Calculations with MEAM in LAMMPS 22 Jul 2025 are used to find the thickness of a film with (11-20) faces at which the mean nearest-neighbour distance of CoCu3 (R-3m) comes to 2.4375 Å, within 0.0020 Å. The available runs cover 3.7, 5, 6.2 and 7.5 Å and nothing in between.

Starting from 7.5 Å, the calculation gives 2.4575 Å.

The search began at one boundary of the settings, where the value proved too high. Moving to the only side left, it tries 5 Å and finds 2.4361 Å. With the target reached within the tolerance, no further runs are needed. In total the search took two runs.